Our goal is to find, among 8 crystals of space group P4/nmm that contain fluorine, a crystal with a minimum direct gap of 4.8 eV, to within 0.1 eV. The minimum direct gap is calculated with r2SCAN+D3(BJ) in VASP 6.6.1, one candidate at a time. From earlier calculations, we already know the volume per atom of each candidate:

| candidate | volume per atom (Å³) |
|---|---|
| BaCuSF | 18.625 |
| CaPbF4 | 15.110 |
| SrPbF4 | 15.900 |
| BaSnF4 | 16.805 |
| BaCuTeF | 22.539 |
| SrBiS2F | 22.577 |
| BaPbF4 | 17.089 |
| BaCuSeF | 20.034 |

To choose the next candidate, we lean on earlier results for crystals of space group P4/nmm that contain fluorine, which show that those with a larger volume per atom mostly have a smaller minimum direct gap. The first candidate is SrBiS2F, which gives 1.0 eV. This is below the target. The next crystal is SrPbF4, whose volume per atom of 15.900 Å³ is smaller. It gives 4.7 eV. This is the crystal we were looking for, so the search ends here.